At which share of Sr replaced by Ca does K2Ba3Sr3 (R3m) reach a lattice parameter a of 6.9261 Å, within 0.0100 Å? This is answered with PBE calculations in CP2K 2026.2. Only the settings 0, 33.3, 66.7 and 100 % are available for calculation.

A first calculation at 33.3 % gives 6.9946 Å.

Too high a value results. A second run at 0 % is made to find the direction and gives 7.0800 Å.

From a straight line through the last two results, the target lies at about 60 %. The next run is at 66.7 % and gives 6.9213 Å.

This is within the tolerance. The search is complete.

All runs described above are collected in the following table in chronological order.

| share replaced (%) | a (Å) |
|---|---|
| 33.3 | 6.9946 |
| 0 | 7.0800 |
| 66.7 | 6.9213 |